Search over biaxial strain in the (001) plane for SrSnO3 (Imma): the minimum direct gap should come to 3.29 eV within 0.02 eV. Calculations: LAK, VASP 6.6.1. The crystal structures had been relaxed with PBEsol before these calculations. Runs are limited to -4.5, -3, -1.5 and 0 %.

At 0 % the calculation gives 3.04 eV.
First run at an extreme setting: the value is too low. All remaining settings lie on one side of it. Next is -3 %, with a result of 3.28 eV.
That is near enough to 3.29 eV, so the search ends after two runs.